Which of 11 crystals that contain oxygen has a volume per atom of 14.5 Å³, within 0.1 Å³? You calculate the volume per atom for one candidate at a time with SevenNet-0 in SevenNet 0.13.0.

Here is the known mean atomic mass of each candidate.

```
candidate      structure  mean atomic mass (u)
Zn3CdO4             P3m1                 46.57
HfSiO4              P2_1                 45.10
K2La2ZrSn3O12       I4mm                 49.77
Ti2SiGeO8           C2/m                 27.04
NbAlO4              C2/m                 30.65
NbCuO3               R3c                 40.89
Gd2O3              P-3m1                 72.50
LaLuYAlO6             R3                 52.58
Ru2Ge3SnO9        P4/mmm                 45.52
Y7InO12               Pm                 46.46
La2LuAlO6         P4/mmm                 57.58
```

The choice follows a trend from earlier results for crystals that contain oxygen. Where the mean atomic mass is higher, the volume per atom is mostly larger as well.

1. The search begins with NbCuO3. The calculation yields a volume per atom of 11.5 Å³.
2. Too low, so you choose LaLuYAlO6, whose mean atomic mass is higher at 52.58 u. The calculation gives 13.6 Å³.
3. A straight line through the two latest results reaches the target at a mean atomic mass of about 57.59 u. The best match left is La2LuAlO6 (57.58 u), and it yields 13.1 Å³.
4. The result for La2LuAlO6 moves away from the target, against the rule of thumb, so the mean atomic mass is not all that counts. The search continues. Since the value falls short of the target, Gd2O3 comes next, with a higher mean atomic mass of 72.50 u. It gives 14.5 Å³.

That matches the target of 14.5 Å³, and the search ends after four runs.